The question addressed here is at which biaxial strain in the (0001) plane the minimum direct gap of LaBr3 (P6_3/m) reaches 3.16 eV, within 0.01 eV, and calculations with VASP at the PBEsol level are used to answer it. Because runs can be performed only at -2.4, -1.2, 0, +1.2 and +2.4 %, the discussion that follows is confined to these settings.

The first run, at 0 %, gives 3.22 eV. Being too high, the value calls for a second run to find the direction, and at -1.2 % this yields 3.25 eV.

On a linear estimate the target lies at about +2.4 %, and at +2.4 %, the nearest setting available, one obtains 3.16 eV. This value is within the tolerance of the target, so no further runs were needed, and the search was complete after three runs.